## Searching among crystals that contain nitrogen for a wanted estimated Vickers hardness

Among 14 crystals that contain nitrogen, we look for one with an estimated Vickers hardness of 24 GPa, to within 1 GPa. Calculations use PET-OMAD-S in UPET 0.3.1, one candidate per run.

From earlier calculations, the formation energy of each candidate is already known:

\begin{tabular}{lrr}
\hline
candidate & structure & formation energy (eV/atom) \\
\hline
Ga4P3N & P-43m & -0.3216 \\
Al3GaIn4N8 & P3m1 & -0.5433 \\
SiGe5N8 & I-4 & -0.3193 \\
AlBN2 & R3m & -1.0574 \\
Al6AsP2N3 & P31m & -0.6433 \\
GaInN2 & P-4m2 & -0.2626 \\
AlB2N3 & P3m1 & -1.0842 \\
Al3Ga3InN7 & Cm & -0.8675 \\
Al2Ga3InN6 & P3m1 & -0.7516 \\
InN & zinc blende & -0.0071 \\
AlGaPN & P222\_1 & -0.5305 \\
Al3GaPN3 & P3m1 & -0.8394 \\
AlGa2N3 & I-4m2 & -0.8954 \\
AlGaInN3 & P3m1 & -0.6229 \\
\hline
\end{tabular}

Earlier results for crystals that contain nitrogen show that those with a higher formation energy mostly have a lower estimated Vickers hardness. We use this to guide the choice. We start with AlGa2N3. Its estimated Vickers hardness comes out as 16 GPa. The result is below the target, which points to a crystal with a lower formation energy. For AlB2N3, with a formation energy of −1.0842 eV/atom, the value obtained is 29 GPa. A linear estimate based on the last two results gives a formation energy of about −1.0116 eV/atom. The closest remaining candidate, AlBN2 with −1.0574 eV/atom, gives 22 GPa. The search comes up empty this time. Every result so far, together with the rule we followed, points to a formation energy between −1.0842 eV/atom and −1.0574 eV/atom for the wanted crystal. Yet no untried candidate has a value in that window. AlBN2 came closest, with 22 GPa.